# Finding the biaxial strain in its plane that gives GeSe (single layer) the wanted ionisation energy

At which biaxial strain in its plane does the ionisation energy of GeSe (single layer) come to 4.67 eV, within 0.02 eV? Calculations with PBE in GPAW 26.7.0 answer this. You may choose from 0, +0.75, +1.5 and +3 %, and no other settings are possible.

At 0 %, the first run gives 4.51 eV. Since the starting setting was an extreme one and its result came out too low, the search can only move in one direction. Trying +1.5 % gives 4.73 eV. Drawing a straight line through the last two results gives an estimate of about +1.09 %. We run at +0.75 %, the nearest available setting, and get 4.62 eV. Between the neighbouring settings +0.75 % and +1.5 %, the results bracket 4.67 eV, yet both miss the tolerance. Of the two, +0.75 % comes closest with 4.62 eV. Interpolating linearly, the target would be reached near +1.09 %.